Finding the strain along [001] under uniaxial stress at which AlGa2N3 (Immm) reaches a given band gap

We seek the strain along [001] under uniaxial stress at which AlGa2N3 (Immm) has a band gap of 1.141 eV, to within 0.004 eV. The band gap is calculated with LDA using FLEUR. These calculations start from structures relaxed with r2SCAN. Consider only -1, -0.5, 0, +0.5 and +1 %, since runs at any other setting are not possible here.

The first run, at 0 %, gives 1.172 eV. This is too high. One run does not show which direction lowers the value, so a second run is made at +1 %. It gives 1.128 eV. A linear estimate based on the last two runs gives about +0.70 %. At +0.5 %, the nearest available setting, the result is 1.150 eV. The search ends without a setting that meets the target 1.141 eV. The results for the neighbouring settings +0.5 % and +1 % bracket it, yet both lie outside the tolerance. Setting +0.5 % comes closest, with 1.150 eV. By linear interpolation, the target would be reached at about +0.70 %.